For Na3Sb (P6_3/mmc), the thickness of a film with (0001) faces is sought at which the electron affinity equals 1.52 eV to within 0.01 eV. The electron affinity is calculated with PBE+D3 using SIESTA. The structures used here are those obtained from a relaxation with r2SCAN. The accessible settings are limited to 4.8, 9.5, 14.3 and 19.1 Å, and the answer is therefore confined to these values.

The series began at 9.5 Å, with a result of 1.67 eV. As the value is too high and the direction is not yet known, a second point was calculated at 4.8 Å. The result was 1.52 eV. The target is thus met within the tolerance, and the search concludes.